Among 15 crystals that contain selenium, the aim is to find a crystal with a volume per atom of 45.214 Å³, within 0.900 Å³. Each candidate is calculated in turn, using PBE in VASP.

The table below gives the mean atomic mass of each candidate, which is available before the search begins.

```json
[
  {"candidate": "TaInSe2", "structure": "P-6m2", "mean atomic mass (u)": 113.43},
  {"candidate": "Y2MgSe4", "structure": "P-6m2", "mean atomic mass (u)": 74.00},
  {"candidate": "Pd3BiSbSe2", "structure": "C2/m", "mean atomic mass (u)": 115.42},
  {"candidate": "Mg2Zn3SeS4", "structure": "R3m", "mean atomic mass (u)": 45.20},
  {"candidate": "MgNb2Se6", "structure": "P4_2/mnm", "mean atomic mass (u)": 75.99},
  {"candidate": "Y2MnSe4", "structure": "spinel", "mean atomic mass (u)": 78.38},
  {"candidate": "Na2In2SeO3", "structure": "Imm2", "mean atomic mass (u)": 50.32},
  {"candidate": "AgPSe2", "structure": "C2/m", "mean atomic mass (u)": 74.20},
  {"candidate": "Ti4SeS7", "structure": "R3m", "mean atomic mass (u)": 41.24},
  {"candidate": "Rb2CdSe2O6", "structure": "R-3m", "mean atomic mass (u)": 48.84},
  {"candidate": "MgMnSeO", "structure": "Cm", "mean atomic mass (u)": 43.55},
  {"candidate": "Pb8Te3Se3S2", "structure": "Pm", "mean atomic mass (u)": 146.34},
  {"candidate": "NaLuSe2", "structure": "R-3m", "mean atomic mass (u)": 88.98},
  {"candidate": "GaCuBSe4", "structure": "I-4", "mean atomic mass (u)": 65.71},
  {"candidate": "Pb2TeSe", "structure": "P-4m2", "mean atomic mass (u)": 155.24}
]
```

Among crystals that contain selenium, earlier results show that those with a higher mean atomic mass mostly have a larger volume per atom. This guides the choice of the next candidate.

Starting the search, GaCuBSe4 is calculated first and gives 21.025 Å³.

With the last result too low, Pb2TeSe is chosen next for its higher mean atomic mass of 155.24 u. Its calculation gives 44.924 Å³.

This crystal satisfies the target within the tolerance, which ends the search after two runs.